The task is to find out at which strain along [010] under uniaxial stress the uniaxial stress of RuAs2 (Pnnm) equals -2.78 GPa, within 0.50 GPa, using calculations with PBE in CP2K. We can only run the calculations at the following settings: -1.5, -0.75, +0.75 and +1.5 %. Values in between are not available.

We start at +1.5 % and get 4.74 GPa.

The current result is too high. We can use what we know, namely that more stretching needs more tensile stress, to pick -0.75 % as the next setting. It gives -2.50 GPa.

This falls within the tolerance, so the search is finished.